Among 11 crystals of space group Cmmm, one with a bulk modulus of 64.80 GPa is sought. The tolerance is 8.00 GPa. Candidates are calculated one after the other with SevenNet-l3i5 in SevenNet.

The table below shows the volume per atom for each candidate. These values come from earlier calculations.

\begin{tabular}{lr}
\hline
candidate & volume per atom (Å³) \\
\hline
Al3InN4 & 9.678 \\
Ta3VC4 & 10.796 \\
VMnO4 & 10.042 \\
V3WO8 & 11.020 \\
RbKFe4As4 & 20.498 \\
NbRu3O8 & 11.187 \\
Cu5AgPt2 & 13.671 \\
ScAlGaN3 & 10.075 \\
MgZnSe2 & 26.557 \\
Mg3ZnO4 & 9.793 \\
TiMnO4 & 10.315 \\
\hline
\end{tabular}

Earlier results for crystals of space group Cmmm show a trend. Those with a larger volume per atom mostly have a lower bulk modulus. This guides the choice. The rule applies only to crystals of space group Cmmm.

1. The search starts with VMnO4. The result is 208.44 GPa.
2. This lies above the target. The search moves to a larger volume per atom. The candidate is Cu5AgPt2 (13.671 Å³), and it gives 163.08 GPa.
3. The last two results define a straight line. It reaches the target at a volume per atom of roughly 21.534 Å³. RbKFe4As4, at 20.498 Å³, is the nearest remaining crystal. It yields 48.31 GPa.

In total, three runs were made. None produced the wanted crystal. Judging by the results and the guiding rule, the volume per atom sought lies between 13.671 Å³ and 20.498 Å³. No remaining candidate has a volume per atom in that span. The closest value, 48.31 GPa, belongs to RbKFe4As4.